The question is at which biaxial strain in the (001) plane the minimum direct gap of Al2CuAgSe4 (I-4) reaches 2.930 eV, within 0.006 eV. I approached it with PBE0 calculations in VASP. These values refer to structures relaxed beforehand with PBEsol. The available settings are limited to -2, -1, 0, +1 and +2 %, so the answer has to be taken from among these.

At 0 %, the calculation gives 2.863 eV. The value is below the target. Since one point does not indicate the direction, I tried -1 % next, which gave 2.896 eV. A straight line through the last two runs reaches the target at about -2.0 %. The nearest available setting is -2 %, which gave 2.933 eV. That is close enough to the target of 2.930 eV, and the search concludes after three runs.